Determination of the biaxial strain in the (110) plane at which Cs3Sb (Fm-3m) attains a prescribed minimum direct gap

The biaxial strain in the (110) plane at which the minimum direct gap of Cs3Sb (Fm-3m) attains 0.93 eV, to within 0.01 eV, is to be determined. For this purpose, calculations are carried out with PBE using GPAW. The settings open to calculation are restricted to 0, +0.8, +1.6 and +2.4 %.

The search is begun at 0 %, where 0.99 eV is obtained. A value that is too high was obtained in the first run, which used the end point of the range of settings. The remaining settings all lie on one side of it, and +0.8 % is taken next. It gives 0.93 eV. This value lies within the tolerance of the target, so the search is concluded after two runs.